The question is at which biaxial strain in the (010) plane the volume per atom of TiMo2 (Fmmm) reaches 16.489 Å³. A tolerance of 0.010 Å³ is allowed. Calculations with EAM in LAMMPS 22 Jul 2025 answer it. We can run the calculation at 0, +0.5, +1 and +1.5 %, and at no other setting.

The first run is at 0 %. It gives 16.192 Å³. The value so far is too low. We know that stretching a crystal usually gives it more volume. The next setting is therefore +1 %. It gives 16.390 Å³.

From the last two runs, a straight line gives about +1.50 %. We take +1.5 %, the nearest setting. It returns 16.488 Å³. This is within the tolerance. The search ends.

The runs are summarized in the following table. They appear in the order in which they were carried out.

| strain (%) | volume per atom (Å³) |
|---|---|
| 0 | 16.192 |
| 1 | 16.390 |
| 1.5 | 16.488 |